Biaxial strain in the (100) plane as a means of setting the volume per atom of Hf2Rh (I4/mcm)

The question addressed here is what biaxial strain in the (100) plane gives Hf2Rh (I4/mcm) a volume per atom of 19.56 Å³, allowing a deviation of 0.02 Å³. It is answered by calculations with r2SCAN in VASP. Only the following settings can be computed: -1, 0, +1 and +2 %.

A first calculation at +1 % gives a value of 19.44 Å³. The result up to this point is too low. Given that stretching a crystal usually gives it more volume, the setting +2 % is taken next, and it gives 19.57 Å³. This agrees with the target of 19.56 Å³ within the tolerance, and the search ends after two runs.